We look for a crystal among 9 crystals of space group P-6m2 that contain tungsten with a maximum zone-centre phonon frequency without LO shift of 307.9 cm⁻¹, to within 20.0 cm⁻¹. Each candidate is calculated separately, using PBEsol in the unnamed plane-wave code.

The table below lists the volume per atom of every candidate, as known from earlier calculations.

| candidate | volume per atom (Å³) |
|---|---|
| TaWCN | 10.5 |
| W3Mo2N5 | 10.0 |
| NbCo6W | 11.3 |
| Nb2WCN2 | 10.6 |
| HfNb2WN4 | 10.5 |
| W2MoC3 | 10.2 |
| ZrWGe2 | 18.1 |
| TiAlW | 15.5 |
| TaWSi2 | 15.2 |

For crystals of space group P-6m2 that contain tungsten, earlier results suggest that the maximum zone-centre phonon frequency without LO shift is mostly lower when the volume per atom is larger. The choice of candidates follows this trend.

We start with TaWSi2, which gives 424.1 cm⁻¹. The result is above the target. We move to a crystal with a larger volume per atom, ZrWGe2 at 18.1 Å³, and obtain 271.1 cm⁻¹. Since the value is too low, we pick TiAlW, whose volume per atom is smaller at 15.5 Å³. The calculation gives 302.6 cm⁻¹. This is the crystal the search was looking for.